## Identifying, among crystals of space group C2, a crystal of given effective hole mass

Among 8 crystals of space group C2, one with an effective hole mass of 2.5 mₑ to within 0.1 mₑ is sought. Candidates are calculated one after another, using r2SCAN+D3(BJ) in the unnamed code. Values of minimum direct gap for the candidates, as obtained in earlier calculations, are collected below.

```
candidate    minimum direct gap (eV)
AlGa2In3Sb6                     0.42
GaPSe2S2                        2.32
MgSi2GeO7                       5.22
BiTeS2                          0.94
MgHfSi2O7                       5.55
AlGa2In3P6                      1.73
AlGa2In3As6                     0.70
ScPSe2S2                        1.27
```

The selection relies on a trend seen in earlier results for crystals of space group C2: a larger minimum direct gap mostly accompanies a larger effective hole mass.

AlGa2In3P6 is calculated first. Its effective hole mass is 0.2 mₑ. Since the value falls short of the target, the search moves to a larger minimum direct gap and takes MgHfSi2O7 (5.55 eV). Its result is 2.5 mₑ. The value is within the tolerance of the target, so this is the crystal that was looked for, and two runs were needed.